The target is an effective hole mass of 0.540 mₑ, with a tolerance of 0.040 mₑ, and the candidates are 12 crystals of space group Cm. Their effective hole mass is calculated one by one with PBEsol in GPAW 26.7.0. The band gap of each candidate, known from earlier calculations, is listed in the table below.

```
candidate    band gap (eV)
Mg2ZnHg2Te5           0.73
Al2In3SbP4            0.37
YScC3N6               2.01
Mg3Pb3Se2S4           0.84
Cd6Te2SeS3            0.50
Cd5HgSe3S3            0.44
ZrTi3S7O              0.45
ZrTi3SO7              1.82
Sc2Al3InN6            1.68
SiGe3Sn2N8            1.15
MgZn6CdO8             0.75
Ga5AsP4               1.44
```

Among crystals of space group Cm, earlier results show that those with a larger band gap mostly also have a larger effective hole mass. This trend guided the choice of candidates.

1. The first calculation is made for Mg2ZnHg2Te5 and gives 0.180 mₑ.
2. This is too low, so a crystal with a larger band gap is tried next: Mg3Pb3Se2S4, whose band gap is 0.84 eV. It gives 0.537 mₑ.

Since this lies within the tolerance, the crystal in question is the one sought, and the search stops after two runs.